### Screening copper-doped crystals for a target substitution energy

Among 13 copper-doped crystals, one with a substitution energy of 1.8 eV, within 0.1 eV, is sought. Calculations with SevenNet-0 in SevenNet 0.13.0 are run one candidate at a time.

Earlier calculations give the distance to the site's neighbours of each candidate. The table lists these values.

\begin{tabular}{lrrr}
\hline
candidate & crystal structure & defect & mean distance to neighbours (Å) \\
\hline
Mg2ZnO3 & C2/c & Cu-doped, cell of 36 atoms & 2.163 \\
ZrHfO4 & P-4m2 & Cu-doped, cell of 24 atoms & 1.910 \\
AlInCdO4 & Imma & Cu-doped, cell of 28 atoms & 2.175 \\
Zn3SeS2 & R3 & Cu-doped, cell of 24 atoms & 2.352 \\
CdSnO3 & Pnma & Cu-doped, cell of 40 atoms & 2.638 \\
Al4NiRu & R-3m & Cu-doped, cell of 24 atoms & 2.568 \\
Co9S8 & Fm-3m & Cu-doped, cell of 34 atoms & 2.443 \\
Ta4Co2N & Fd-3m & Cu-doped, cell of 28 atoms & 2.741 \\
Pd & fcc & Cu-doped, cell of 27 atoms & 2.769 \\
MgIn3Pt2 & R3m & Cu-doped, cell of 24 atoms & 2.770 \\
NiPdSiGe & Pmc2\_1 & Cu-doped, cell of 32 atoms & 2.479 \\
SnSe & rock salt & Cu-doped, cell of 32 atoms & 2.820 \\
GaCo & CsCl type & Cu-doped, cell of 32 atoms & 2.519 \\
\hline
\end{tabular}

Earlier results for copper-doped crystals show a trend. Those with a larger distance to the site's neighbours mostly have a lower substitution energy. We use this to guide the choice. First, Cu-doped Pd is calculated. The result is −0.2 eV. This is too low, so the next candidate has a smaller distance to the site's neighbours: Cu-doped Al4NiRu, with 2.568 Å. It gives 0.1 eV. The result is below the target. The next choice is Cu-doped Co9S8, with a smaller distance to the site's neighbours of 2.443 Å. It gives 1.0 eV. Joining the last two results by a straight line points to a distance to the site's neighbours near 2.332 Å. Cu-doped Zn3SeS2 is nearest among those left, with 2.352 Å, and gives 1.2 eV. A straight line through the last two results puts the target at a distance to the site's neighbours of about 2.079 Å. Of the candidates left, Cu-doped Mg2ZnO3 comes nearest, with 2.163 Å. It gives 1.8 eV. The result is close enough to the target of 1.8 eV. This crystal is the answer, found after five runs.